Mean nearest-neighbour distance screening of crystals of three elements

The task is to find which of 8 crystals of three elements has a mean nearest-neighbour distance of 2.733 Å, within 0.030 Å. We calculate the mean nearest-neighbour distance one candidate at a time with PBE in Quantum ESPRESSO.

Below, the table shows the mean atomic mass already available for all candidates.

| candidate | structure | mean atomic mass (u) |
|---|---|---|
| CsAu2I3 | Cmcm | 151.26 |
| Co21Pt2B6 | Fm-3m | 58.37 |
| Na3ZrF8 | Cmcm | 26.01 |
| LiMg2Pd | Heusler | 40.49 |
| Mg2SeS | P4/mmm | 39.91 |
| NiPdGe | P3m1 | 79.25 |
| Zr2MnAl | Heusler | 66.09 |
| LiPd2Bi | Heusler | 107.19 |

The choice draws on earlier results for crystals of three elements: where the mean atomic mass is higher, the mean nearest-neighbour distance is mostly larger as well.

We start with LiMg2Pd, which gives 2.811 Å. Above target. Next comes Na3ZrF8, with a lower mean atomic mass (26.01 u), and the result is 2.096 Å. From the last two results, a linear estimate gives a mean atomic mass of about 38.91 u. The closest candidate left is Mg2SeS (39.91 u), which gives 2.685 Å. After three runs, the search stops with no hit. The rule that guides it points to a mean atomic mass from 39.91 u to 40.49 u, and the remaining candidates all lie outside that window. Mg2SeS comes closest, with 2.685 Å.